The biaxial strain in the (0001) plane at which GaInO3 (R3c) has an in-plane stress of -11.398 GPa (tolerance 1.000 GPa) is determined from a series of MACE-MPA-0 calculations with MACE 0.3.16. Calculations are available only at -3, -1.5, +1.5 and +3 %.

At +3 %, the calculation yields 9.879 GPa.

It is known that more stretching needs more tensile stress. As the value so far is too high, the search continued with -1.5 %. The result was -5.627 GPa.

A straight line through the last two results puts the target near -3.2 %. At -3 %, the nearest setting available, the value is -11.739 GPa.

This is within the tolerance of the target, and the search ends.

Runs are tabulated below in the sequence in which they were performed.

| strain (%) | in-plane stress (GPa) |
|---|---|
| 3 | 9.879 |
| -1.5 | -5.627 |
| -3 | -11.739 |